The task was to find, among 13 single layers that contain nitrogen, one whose electron affinity was 3.92 eV within 0.10 eV. Candidates were calculated one at a time with HSE06@PBE in GPAW. The geometries used here came from an earlier relaxation with PBE. The band gap of each candidate was known from earlier calculations:

| candidate | band gap (eV) |
|---|---|
| Ge2BrN | 1.2 |
| GeBrN | 2.5 |
| ZrBrN | 3.1 |
| Al2NCl | 3.4 |
| Ge2IN | 1.4 |
| AlBN2 | 4.6 |
| AlB3N4 | 5.1 |
| AlN | 4.0 |
| In2NCl | 1.7 |
| Ga2NCl | 3.1 |
| BN | 5.7 |
| GaN | 3.4 |
| HfIN | 1.9 |

Among single layers that contain nitrogen, earlier results had shown that the electron affinity was mostly smaller where the band gap was larger. We used this to pick candidates. First, BN was calculated and gave 0.99 eV. Too low: the next choice was GeBrN, whose band gap was smaller at 2.5 eV. The result was 4.68 eV. To bring the value down, we picked Al2NCl, with a larger band gap of 3.4 eV, and obtained 2.55 eV. To bring the value up, we picked ZrBrN, with a smaller band gap of 3.1 eV, and obtained 4.01 eV. That matched the target of 3.92 eV, so the search stopped after four runs.